Target: mean nearest-neighbour distance of 3.5630 Å, tolerance 0.0300 Å, among 10 crystals of two elements. Mean nearest-neighbour distance is computed per candidate, using PET-OMat-S in UPET 0.3.1.

The table lists the known mean atomic mass of each candidate.

| candidate | mean atomic mass (u) |
|---|---|
| Ga4Au (Ccce) | 95.2 |
| CoNi6 (C2/m) | 58.7 |
| Rb2S3 (Cmc2_1) | 53.4 |
| Al2Ir (P4/mmm) | 82.1 |
| Ni4N (Pm-3m) | 49.8 |
| V2Se5 (I4/mmm) | 71.0 |
| Si5C2 (Imma) | 23.5 |
| MnB (Pnma) | 32.9 |
| GdY (WC type) | 123.1 |
| Co4Pd (I4/mmm) | 68.4 |

Among crystals of two elements, earlier results link a higher mean atomic mass to a larger mean nearest-neighbour distance in most cases. The search uses this to pick the next candidate.

1. The first crystal calculated is Si5C2, with a mean nearest-neighbour distance of 1.8860 Å.
2. This lies below the target. A crystal with a higher mean atomic mass is tried next: GdY, at 123.1 u. The result is 3.5781 Å.

The result is close enough to 3.5630 Å, so this crystal is the one. Search finished.